A search was made for the biaxial strain in the (0001) plane that brought the band gap of PtSnS4 (P3m1) to 0.78 eV, within 0.01 eV, using calculations with PBE+D3(BJ) in VASP 6.6.1. No settings other than -0.8, 0, +0.8 and +1.6 % could be used for the runs.

The initial setting was 0 %, for which 0.71 eV was obtained. The result fell short of the target. With only one run, the direction of change was not yet known, so a further run was made at +1.6 %, which gave 0.59 eV. The last two results, joined by a straight line, pointed to roughly −0.93 %. Since −0.8 % was the nearest available setting, the run was made there, giving 0.78 eV. The value was within the tolerance, so the search concluded after three runs.